# Search over biaxial strain in the (001) plane for a set Drude plasma energy in Rh (fcc)

Calculations with r2SCAN, run in the unnamed plane-wave code, are used to find the biaxial strain in the (001) plane at which Rh (fcc) has a Drude plasma energy of 10.604 eV to within 0.020 eV. The choice of setting is confined to -3, -2, -1 and 0 %.

The first run, at -2 %, gives 10.542 eV. This lies below the target, and one point gives no direction. A second run at 0 % returns 10.284 eV. The last step went the wrong way, so the next run is at -3 %, on the other side. It gives 10.602 eV. The result is close enough to the target, and no further runs are needed.

The complete set of runs, listed in the order performed, is as follows.

```
strain (%),Drude plasma energy (eV)
-2,10.542
0,10.284
-3,10.602
```